This study identifies, by calculation, the share of Nb replaced by Hf required for the density of states near the Fermi level of Nb3B2 (P4/mbm) to equal 0.775 states/eV per atom within 0.020 states/eV per atom. All runs use r2SCAN as implemented in VASP. No settings other than 0, 16.7, 50, 83.3 and 100 % were included in the calculations.

At 83.3 %, the first run returns 0.706 states/eV per atom.

The value is too low. Since one run alone does not show which way to proceed, a further run is made at 100 %, which yields 0.787 states/eV per atom.

This value meets the target within the tolerance, and no further calculations are required.